# Looking through crystals that contain antimony for the effective electron mass we are after

Take 10 crystals that contain antimony. We look for an effective electron mass of 0.46 mₑ, with a tolerance of 0.01 mₑ. We calculate one crystal after another with PBE+D3(BJ) in Quantum ESPRESSO 7.5. First, the known values. Earlier calculations give each candidate's minimum direct gap, as listed here.

```
candidate    structure  minimum direct gap (eV)
Na2Be2SbAs       P-6m2                      1.2
InSb3S6            R3m                      0.4
Bi2Sb2Se3S3        R3m                      0.3
Al2B4SbN5         Amm2                      0.6
BiSbI6              R3                      2.1
InBSbP             R3m                      0.7
In2SbI          P6_3mc                      0.9
Li2Be2SbAs       P-6m2                      1.3
AgSbO2            P4mm                      1.1
K2Be2SbAs        P-6m2                      0.7
```

Earlier results give us a hint for crystals that contain antimony. Those with a larger minimum direct gap mostly have a larger effective electron mass as well. We let this guide the choice.

We start with InSb3S6. The result is 0.22 mₑ.

We fell short. So we pick Na2Be2SbAs, which has a larger minimum direct gap of 1.2 eV. The result is 0.46 mₑ.

This is close enough to 0.46 mₑ. So this crystal is the one we wanted.